Setting the biaxial strain in the (0001) plane to reach a target mean nearest-neighbour distance in Ga3AlN4 (P3m1)

We sought the biaxial strain in the (0001) plane at which the mean nearest-neighbour distance of Ga3AlN4 (P3m1) reaches 1.9352 Å, within 0.0010 Å. The mean nearest-neighbour distance was calculated with PBEsol in the unnamed plane-wave code. Only 0, +1, +2 and +3 % are available as settings for the runs.

At 0 %, the result is 1.9249 Å. It is known that stretching a crystal usually moves its atoms apart. The result so far was too low, so the next setting was +2 %. This gave 1.9439 Å. From a straight line through the last two results, the target lies at about +1.1 %. At +1 %, the closest setting, the value is 1.9345 Å. The target was 1.9352 Å, and this result is within the tolerance. The search ended after three runs.